Adjustment of the mean nearest-neighbour distance of Ga2Ge2Te5 (P-3m1) by variation of pressure

This section determines the pressure required for Ga2Ge2Te5 (P-3m1) to reach a mean nearest-neighbour distance of 2.8768 Å within 0.0010 Å. All runs were performed in VASP 6.6.1 at the rVV10 level. Only the settings 0, 1, 2 and 3 GPa can be used for the runs.

An initial calculation at 0 GPa resulted in 2.8887 Å.

It is known that pressure usually brings the atoms closer together. Because the current value is too high, 2 GPa was chosen next, and it yielded 2.8677 Å.

Joining the last two results by a straight line puts the target at roughly 1.1 GPa. At 1 GPa, the nearest available setting, the result was 2.8769 Å.

This lies within the tolerance, and the search was completed.